We now use GPAW and r2SCAN+D3(BJ) to find out at what pressure the volume per atom of PI3 (R-3) comes to 30.35 Å³, allowing a tolerance of 0.60 Å³. Runs are possible at 0, 2, 4 and 8 GPa, and at no other settings in between or beyond these.

The first run, at 0 GPa, gives 39.51 Å³. With the value currently too high, we can use the fact that pressure lowers the volume per atom. This points us to 2 GPa, which gives 33.64 Å³.

Fitting a straight line to the last two runs puts the target at about 3.1 GPa. Running at the nearest available setting, 4 GPa, we obtain 30.67 Å³. This is near enough to 30.35 Å³, so we stop after three runs.